A search was made for the thickness of a film with (0001) faces at which the minimum direct gap of AlGaO3 (R-3) equals 4.56 eV to within 0.05 eV, using HSE06@PBE as implemented in GPAW. The crystal structures used in these calculations had previously been relaxed with PBEsol. Only the settings 4.4, 8.8, 13.3 and 17.7 Å can be examined, as the runs are restricted to these values.

The value obtained at 13.3 Å, the starting point, is 5.57 eV. The value is too high, but the direction of the required change is not yet known. A calculation at 8.8 Å gives 5.52 eV.

Since the change was in the right direction but too small, a run at 4.4 Å follows, which gives 4.56 eV. That result falls within the tolerance, which brought the search to an end.